This search targets a volume per atom of 11.834 Å³, within 0.050 Å³, for CaH2 (fluorite), varying the pressure. All runs use PBEsol in VASP 6.6.1. Runs can be performed at 0, 1.5, 3 and 4.5 GPa, and at no other setting.

Starting at 0 GPa, the calculation returns 12.886 Å³.

It is known that pressure lowers the volume per atom. As the value was too high, the search moved to 1.5 GPa, and the result was 12.499 Å³.

Linear estimation from the last two runs places the target near 4.1 GPa. The closest available setting, 4.5 GPa, gives 11.861 Å³.

This meets the target within the tolerance. In total, three runs were needed.